# CaMg2Sb2 (P-3m1): finding the biaxial strain in the (10-10) plane that gives a chosen maximum zone-centre phonon frequency without LO shift

Goal: find the biaxial strain in the (10-10) plane at which CaMg2Sb2 (P-3m1) has a maximum zone-centre phonon frequency without LO shift of 239.9 cm⁻¹ (±0.6 cm⁻¹). All runs used PBEsol in the unnamed plane-wave code. Runs are only available at -1.2, 0, +1.2 and +2.4 %.

The first run, at 0 %, gives 244.0 cm⁻¹.

Too high, but one run can't show which way to move. A second run at +2.4 %: 236.7 cm⁻¹.

Drawing a straight line through the last two results gives about +1.3 %. At +1.2 %, the closest setting, the result is 240.3 cm⁻¹.

This is within the tolerance, and the search is done.